**Screening silver-doped crystals for a specified substitution energy**

Among 11 silver-doped crystals, we seek a substitution energy of 14.101 eV, allowing a deviation of 0.500 eV. Calculations with r2SCAN in the unnamed plane-wave code proceed one candidate at a time. The table below lists the distance to the site's neighbours for every candidate, taken from earlier calculations.

```json
[
  {"candidate": "Ta2O5", "crystal structure": "C2/c", "defect": "Ag-doped, cell of 28 atoms", "mean distance to neighbours (Å)": 2.010},
  {"candidate": "Cd8Au5", "crystal structure": "I-43m", "defect": "Ag-doped, cell of 26 atoms", "mean distance to neighbours (Å)": 3.055},
  {"candidate": "CoPtO2", "crystal structure": "R-3m", "defect": "Ag-doped, cell of 28 atoms", "mean distance to neighbours (Å)": 2.100},
  {"candidate": "CuInS2", "crystal structure": "I-42d", "defect": "Ag-doped, cell of 32 atoms", "mean distance to neighbours (Å)": 2.498},
  {"candidate": "Ti2Pd", "crystal structure": "I4/mmm", "defect": "Ag-doped, cell of 27 atoms", "mean distance to neighbours (Å)": 2.765},
  {"candidate": "MgWO4", "crystal structure": "P2/c", "defect": "Ag-doped, cell of 24 atoms", "mean distance to neighbours (Å)": 2.219},
  {"candidate": "AuSb2", "crystal structure": "Pa-3", "defect": "Ag-doped, cell of 24 atoms", "mean distance to neighbours (Å)": 2.814},
  {"candidate": "CdHg4Te5", "crystal structure": "I-4m2", "defect": "Ag-doped, cell of 30 atoms", "mean distance to neighbours (Å)": 2.771},
  {"candidate": "SrTiO3", "crystal structure": "I4/mcm", "defect": "Ag-doped, cell of 40 atoms", "mean distance to neighbours (Å)": 2.038},
  {"candidate": "LaCd2Ru2B", "crystal structure": "P4/mmm", "defect": "Ag-doped, cell of 24 atoms", "mean distance to neighbours (Å)": 2.279},
  {"candidate": "PtS", "crystal structure": "P4_2/m", "defect": "Ag-doped, cell of 32 atoms", "mean distance to neighbours (Å)": 2.487}
]
```

The choice of the next candidate follows a trend seen in earlier results for silver-doped crystals: a larger distance to the site's neighbours mostly comes with a lower substitution energy.

For Ag-doped SrTiO3, our first candidate, the calculation yields 11.773 eV.

We are below the target and move to Ag-doped Ta2O5, whose distance to the site's neighbours of 2.010 Å is smaller. This gives 13.798 eV.

The crystal therefore satisfies the condition, and the search stops here.